### Finding the share of Cd replaced by Hg at which Cd2PbTe2Se (Cm) reaches a chosen density

Calculations with r2SCAN in VASP 6.6.1 are used to find out which share of Cd replaced by Hg brings the density of Cd2PbTe2Se (Cm) to 7.54 g/cm³, to within 0.07 g/cm³. It should be kept in mind that runs are possible only at 0, 25, 50, 75 and 100 %.

A first run is made at 0 %, and it gives 6.33 g/cm³. Since the first result was too low and it came from the setting at the very end of the range, the search had to move in the only direction left. This led to 25 %, which gave 6.71 g/cm³. The last two results suggest, using a straight line, that the target lies at about 80 %. The run at 75 %, the nearest available setting, gives 7.35 g/cm³. Following a straight line through the last two points, the target should be reached at about 90 %. At 100 %, the closest setting available, the result is 7.70 g/cm³. The target of 7.54 g/cm³ lies between the results for 75 % and 100 %, which are neighbouring settings, but neither result is within the tolerance. The closest is 100 %, with 7.70 g/cm³. A straight line between the two results reaches the target at about 89 %.